My goal was a maximum gap near the Fermi level of 1.66 eV for YScAl4N6 (Cm), within 0.05 eV, by adjusting the share of N replaced by C. I did the calculations in Quantum ESPRESSO 7.5 at the LDA level. I should mention that the geometries were relaxed beforehand with PBE. Runs are possible only at 0, 5.56, 8.33 and 16.67 %.

I began with 16.67 %, which gave 1.40 eV. The value from my first run was too low, and that run had used the last setting available in that direction. That left one side only, so I tried 5.56 % and got 1.82 eV. A straight line through the last two runs reaches the target at about 9.8 %. The nearest setting I could use was 8.33 %, and it gave 1.69 eV. This meets the target of 1.66 eV within the tolerance, and I ended the search after three runs.

I have put all of these runs in a table below, in the order they were done.

| share replaced (%) | max. gap near the Fermi level (eV) |
|---|---|
| 16.67 | 1.40 |
| 5.56 | 1.82 |
| 8.33 | 1.69 |